Using PBEsol in VASP 6.6.1, we look for the biaxial strain in the (001) plane that brings the band gap of ZrO2 (P2_1/c) to 3.561 eV, within 0.006 eV. Only the settings -2, -1, 0, +1 and +2 % are available for runs.

The first run, at -1 %, gives 3.620 eV. This is above the target. With only one point, the direction is not yet clear, so we try -2 % next, which gives 3.710 eV. Drawing a straight line through the last two results puts the target at roughly -0.3 %. We therefore run at 0 %, the closest setting available, and get 3.580 eV. The direction was right but the step too short. A run further on, at +1 %, gives 3.551 eV. The target of 3.561 eV sits between the values for the adjacent settings 0 % and +1 %, and neither lies within the tolerance. The search therefore stops with no setting found. The best of the two is +1 %, at 3.551 eV, and linear interpolation suggests the target would be reached at about +0.7 %.

Summary of runs, earliest first:

| strain (%) | band gap (eV) |
|---|---|
| -1 | 3.620 |
| -2 | 3.710 |
| 0 | 3.580 |
| 1 | 3.551 |